## BN (P6_3/mmc): finding the right strain along [1-100] under uniaxial stress for a target band gap

Here's the question. At what strain along [1-100] under uniaxial stress does the band gap of BN (P6_3/mmc) reach 3.456 eV, within 0.004 eV? We answer it with rev-vdW-DF2 calculations in VASP 6.6.1. We can't pick any setting we like. We can run at -0.8, 0, +0.8 and +1.6 %, and only there.

First run: 0 %. Result: 3.487 eV. The value is too high. To see which way it moves, we need a second run. At +1.6 % it's 3.420 eV.

The straight line through the last two results reaches the target near +0.74 %. So next is +0.8 %, the closest we have. That gives 3.455 eV. That is inside the tolerance. We end the search after three runs.